At which pressure does the lattice parameter c of W3MoTe6S2 (Pm) come to 12.961 Å, within 0.030 Å? Calculations with vdW-DF-cx, carried out in SIESTA, are used to answer this. Runs are possible at 0, 1, 2 and 4 GPa, and at no intermediate or other setting.

The search begins at 0 GPa, where the result is 13.377 Å. The current value is too high. It is known that pressure usually shortens the lattice parameters, so the search continues with 1 GPa, which yields 13.136 Å. Drawing a straight line through the last two points puts the target near 1.7 GPa. The next run is therefore made at 2 GPa, the nearest available setting, and gives 12.956 Å. This is within the tolerance, and the search ends here.

A complete list of the runs, given in the order in which they were performed, is provided in the table below.

| pressure (GPa) | c (Å) |
|---|---|
| 0 | 13.377 |
| 1 | 13.136 |
| 2 | 12.956 |